At what pressure does TiC (rock salt) reach a transverse speed of sound of 5.389 km/s, within 0.010 km/s? I addressed this with a series of PET-OMAD-S calculations in UPET 0.3.1. Calculations can be carried out only at the following settings: 0, 3, 6 and 12 GPa.

I began at 0 GPa and obtained 5.593 km/s.

Starting from an extreme setting gave a value that was too high. With every remaining setting on one side, 6 GPa was tried next, and the result was 5.471 km/s.

From a linear estimate through the last two points, the target should lie at roughly 10.0 GPa. I chose 12 GPa as the nearest available setting, which gave 5.389 km/s.

This lies within the tolerance around the target of 5.389 km/s, so I ended the search after three runs.